## Data on Y4Sc2GaInN8 (Cm): volume per atom versus biaxial strain in the (001) plane

The search described below seeks the biaxial strain in the (001) plane at which Y4Sc2GaInN8 (Cm) has a volume per atom of 12.774 Å³, within 0.020 Å³, with every run done with CHGNet 0.3.0 in the chgnet package. Runs are available at -3.6, -2.4, -1.2 and 0 % and at no other settings, which means the setting in question can only be one of these.

The first run, at 0 %, gives 13.245 Å³.

It is known that stretching a crystal usually gives it more volume. With the current value too high, this pointed the search toward −1.2 %, and the run there gave 13.094 Å³.

Drawing a straight line through the two most recent points puts the target at roughly −3.7 %, and the run at −3.6 %, the nearest available setting, yields 12.763 Å³.

Since the value is within the tolerance, the search ends at this run, having used three runs in total.